For Si2Ge3Sn (P3m1), the strain along [0001] under uniaxial stress is varied until the transverse strain comes to -0.527 %, within 0.060 %. The calculations use SevenNet-l3i5 in SevenNet. Only the settings -2, -1, +1 and +2 % are available for runs.

Run 1, at -1 %: 0.294 %. Value too high. The correction follows from the fact that a crystal that is stretched in one direction usually shrinks across it, so +2 % is run next and gives -0.539 %. This is within the tolerance, and the search ends after two runs.